### Adjusting the biaxial strain in the (0001) plane to reach a set strain normal to the plane in Al2GaAs3 (P3m1)

The aim was to find the biaxial strain in the (0001) plane for which Al2GaAs3 (P3m1) has a strain normal to the plane of 0.7 %, to a tolerance of 0.2 %. Calculations were carried out with GFN1-xTB in tblite 0.8.0. Runs are available at -2.4, -1.2, +1.2 and +2.4 % and at no other settings.

An initial calculation at +2.4 % returned −1.5 %. The value obtained so far was too low. Since a crystal that is stretched in a plane usually gets thinner across it, the next run used +1.2 %, which gave −0.8 %. A straight line through the last two points reaches the target at about −1.4 %. The nearest available setting is −1.2 %, which gave 0.8 %. With this value inside the tolerance, the search was concluded.